# Hf4NbN5 (I4/mmm) and its mean nearest-neighbour distance: a scan of biaxial strain in the (001) plane

Runs with PBEsol in Quantum ESPRESSO 7.5 are used to determine the biaxial strain in the (001) plane at which Hf4NbN5 (I4/mmm) has a mean nearest-neighbour distance of 2.199 Å, within 0.003 Å. Runs can be carried out at 0, +1.5, +3 and +4.5 %, and nowhere in between.

The first run, at 0 %, gives 2.219 Å. With the first result too high at an end of the range, only one side of the settings was left to try. Setting +1.5 % came next and yielded 2.217 Å. The last step went the right way but not far enough, so the next run is at +3 %. It gives 2.204 Å. Continuing in the same direction, the next run at +4.5 % gives 2.189 Å. The target of 2.199 Å falls between the results of two adjacent settings, +3 % and +4.5 %, and no available setting lies between these. Neither result is within the tolerance. The best available is +3 %, giving 2.204 Å, and a straight-line estimate places the target near +3.5 %.

Below is the full set of runs, listed in the order performed.

<table>
<tr><th>strain (%)</th><th>mean nearest-neighbour distance (Å)</th></tr>
<tr><td>0</td><td>2.219</td></tr>
<tr><td>1.5</td><td>2.217</td></tr>
<tr><td>3</td><td>2.204</td></tr>
<tr><td>4.5</td><td>2.189</td></tr>
</table>